The question is which of 15 crystals that contain nickel has a density of 11.314 g/cm³, within 0.200 g/cm³. The density is calculated with PBEsol in VASP, one candidate at a time. The mean atomic mass of each candidate, known in advance, is listed here.

| candidate | structure | mean atomic mass (u) |
|---|---|---|
| Al2Ni5Cu | I4/mmm | 51.4 |
| CoNiPt2Ir4Si8 | Cm | 93.8 |
| Ga4NiCu4Ir | P4mm | 78.4 |
| FeNi3 | Pmmn | 58.0 |
| Fe2Co3Ni3 | R-3m | 58.1 |
| MnFeNi2 | P4/mmm | 57.0 |
| Al4Ni3 | Cm | 40.6 |
| NiPdSi | P6_3/mmc | 64.4 |
| CoNi2RuGe4 | Pm | 71.0 |
| Fe3Co2Ni | P4/mmm | 57.3 |
| NiSn | P6/mmm | 88.7 |
| NiAgPt2Si4 | Pm | 83.6 |
| Ni3Ag3Bi2 | Pm | 114.7 |
| Al2Ni2Cu | I4/mmm | 47.0 |
| FeCo2Ni2Pd3 | Pm | 76.3 |

Earlier results for crystals that contain nickel show that those with a higher mean atomic mass mostly have a higher density. That is a useful guide when choosing the next candidate.

Starting with CoNi2RuGe4, the result is 8.801 g/cm³.

The result is below the target, so I moved to a crystal with a higher mean atomic mass, namely CoNiPt2Ir4Si8 (93.8 u). That gives 11.307 g/cm³.

So this crystal is the one, found after two runs.